The question was at which biaxial strain in the (001) plane the band gap of LaCN2Cl (P2_1/m) reached 3.310 eV, within 0.004 eV. It was answered with PBEsol calculations in VASP. Runs were available for -3.6, -2.4, -1.2 and 0 %, and only for these.

A first run was made at 0 %. It gave 3.320 eV. The value from the first run was too high. That run had used an extreme setting, so all remaining settings lay on one side of it, and −1.2 % came next, giving 3.308 eV. The result lay within the tolerance of the target, so no further runs were made. Interpolation between the runs put exactly 3.310 eV at about −1.00 %.